Using UPET with PET-MAD-S 1.6, we change the share of K replaced by Rb for K4ZnP2 (R-3m) until its volume per atom lies within 0.200 Å³ of 34.145 Å³. Only 0, 25, 50, 75 and 100 % are available as settings for the runs.

A first calculation at 50 % yields 36.178 Å³. Too high. With a single point the direction is unknown, so we try 100 %, which gives 38.288 Å³. A linear estimate based on the last two runs gives about 2 %. The closest setting available is 0 %, with 34.011 Å³. That meets the target 34.145 Å³ within the tolerance. Search complete after three runs.